For MoP (WC type), what strain along [0001] under uniaxial stress gives a mean nearest-neighbour distance of 2.449 Å within 0.001 Å? Calculations with PBEsol, done in GPAW, will tell us. The available settings are -0.8, 0, +0.8 and +1.6 %. Any answer therefore has to be one of these values.

To start, we try -0.8 %, which gives 2.435 Å. The result so far is too low. Since stretching a crystal usually moves its atoms apart, the next setting should lie on the side that corrects this, so we ran 0 %, which gave 2.440 Å. Drawing a straight line through the last two results, we expect the target near +1.44 %. We take the closest setting we can, +1.6 %, and get 2.449 Å. This meets the target within the tolerance, and the search stops here. All together, three runs were made.